**Finding a crystal with a chosen elastic constant C11 among crystals of space group P-4m2**

The aim is to find which of 14 crystals of space group P-4m2 has an elastic constant C11 of 143.60 GPa, to within 10.00 GPa. The elastic constant C11 is calculated with GFN1-xTB in tblite 0.8.0, one candidate at a time. The following table lists the volume per atom of the candidates, drawn from calculations carried out earlier.

```
candidate  volume per atom (Å³)
In6AsP5                    26.8
Al4As3P                    21.6
AlIn3P4                    25.1
SiC3                        8.2
B2AsP                      12.5
VSi5C6                     11.2
NbSi3C4                    12.0
Al3AsP2                    21.5
TaSi3Ge4                   22.5
Si14GeSn                   22.6
GaInAsP                    24.5
Ga3AlAs4                   23.4
Si7Sn                      23.0
In3AsP2                    27.0
```

In earlier results for crystals of space group P-4m2, a lower elastic constant C11 was mostly found where the volume per atom was larger. This relation, limited to crystals of space group P-4m2, is used to select candidates.

First, GaInAsP is calculated, giving an elastic constant C11 of 105.63 GPa. This is too low, so the next candidate has a smaller volume per atom: Si7Sn, with 23.0 Å³. It gives 140.06 GPa. The crystal sought has therefore been found, after two runs.